Which share of Sb replaced by Bi gives Mg3Sb2 (P-3m1) a transverse speed of sound of 1.876 km/s, within 0.030 km/s? Runs with PBEsol in VASP settle this. Calculations can only be run at the following settings: 0, 25, 50 and 100 %.

We start at 0 % and obtain 2.180 km/s. The first run, at the outermost setting, gave a value that is too high. With that, the search can only move in one direction. Next comes 50 %, with a result of 1.871 km/s.

That is close enough to the target, so we stop here. Exactly 1.876 km/s corresponds, by interpolation, to about 49.2 %.